The aim was to find the shear strain between [100] and [010] that brings the mean nearest-neighbour distance of Sc2AlInN4 (P2/m) to 2.1791 Å, within 0.0010 Å. The calculations used SevenNet-l3i5 in SevenNet. Calculations are available only at 0, +1.8, +3.6 and +5.4 %.

The initial run at 0 % resulted in 2.1921 Å. Starting at the limit of the range, the first run gave too high a value. The remaining settings all lie on one side of it. Of these, +3.6 % comes next. Its run gives 2.1785 Å. This lies within the tolerance of the target value. No further runs are needed. An interpolation between the runs places the exact value of 2.1791 Å at about +3.44 %.